Search among 9 crystals of space group P-4m2 that contain tungsten for a shear modulus of 101 GPa (tolerance 2 GPa). Each candidate run separately, PET-OMat-S in UPET. Formation energy for each candidate, from earlier calculations:

| candidate | formation energy (eV/atom) |
|---|---|
| RuW7 | 0.159 |
| WSnS4 | -0.475 |
| Li12WMoN8 | -0.831 |
| TiV3W8 | 0.341 |
| TiAl3Co3W | -0.205 |
| Co4Ni3W | 0.010 |
| TaW7 | 0.084 |
| Pt2WMo5 | -0.104 |
| AlPtW6 | -0.014 |

Guide for the search: in earlier results for crystals of space group P-4m2 that contain tungsten, shear modulus mostly rises with formation energy, a higher formation energy going with a higher shear modulus.

1. Start with TaW7: 117 GPa.
2. Above target. The next candidate, Pt2WMo5, has a lower formation energy of -0.104 eV/atom and returns 77 GPa.
3. Linear estimate puts the formation energy at about 0.009 eV/atom, so Co4Ni3W (0.010 eV/atom) is next. It gives 101 GPa.

That meets the target of 101 GPa, so this crystal is the one looked for. Stopped after three runs.